Calculations with LAK in VASP were run for KTaO3 (cubic perovskite) to find the biaxial strain in the (001) plane giving a strain normal to the plane of 0.872 %, within 0.080 %. Runs could be carried out only at -2, -1, +1 and +2 %.

A first run was made at +2 %. It gave -0.737 %. Because a crystal that is stretched in a plane usually gets thinner across it, a value that was too low pointed towards -1 %. The run at -1 % gave 0.398 %. From the last two runs, a linear estimate placed the target near -2.3 %. We used the closest available setting, -2 %, and obtained 0.819 %. The value fell within the tolerance around the target of 0.872 %, which ended the search.